At which biaxial strain in the (100) plane does the volume per atom of Fe3Ni2 (P4/mmm) reach 11.68 Å³, within 0.02 Å³? We answer this with EAM calculations in LAMMPS. The choice is limited to -0.75, 0, +0.75 and +1.5 %. A run at a setting in between is not possible.

The first run, at 0 %, gives 11.43 Å³. The last run gives a value that is too low. The next setting follows from the fact that stretching a crystal usually gives it more volume. It is +1.5 %, and it gives 11.68 Å³. The result lies within the tolerance of the target value. We stop.